**Searching crystals of three elements for a target effective hole mass**

This search asks which of 12 crystals of three elements has an effective hole mass of 1.6 mₑ to within 0.1 mₑ. Candidates are calculated one by one with LAK, using VASP. The crystal structures were relaxed beforehand with r2SCAN.

The minimum direct gap of each candidate is known from previous calculations and is given in the table.

| candidate | structure | minimum direct gap (eV) |
|---|---|---|
| Sc4InN5 | R-3m | 2.005 |
| Cd6SeS5 | P3m1 | 1.575 |
| GaBP2 | R3m | 1.829 |
| Si6SnC7 | R3m | 3.115 |
| Y2Ge2O7 | Fd-3m | 4.644 |
| Al8As5P3 | P2 | 2.183 |
| BSi2As | I-42d | 0.608 |
| K3I2Cl | P-3m1 | 4.262 |
| Mg8Te7Se | Pmm2 | 3.059 |
| MoPb2O5 | C2/m | 3.333 |
| Si7SnC8 | Cm | 2.437 |
| MgZn3O4 | Cm | 2.029 |

Earlier work on crystals of three elements shows that their effective hole masses mostly grow with their minimum direct gaps, so the minimum direct gap of a candidate is a fair guide to its effective hole mass. The search begins with Si6SnC7. Its calculated effective hole mass is 0.6 mₑ. Too low, so we pick a larger minimum direct gap. For Y2Ge2O7, with 4.644 eV, we get 1.6 mₑ. The search ends here, since this crystal is the one sought.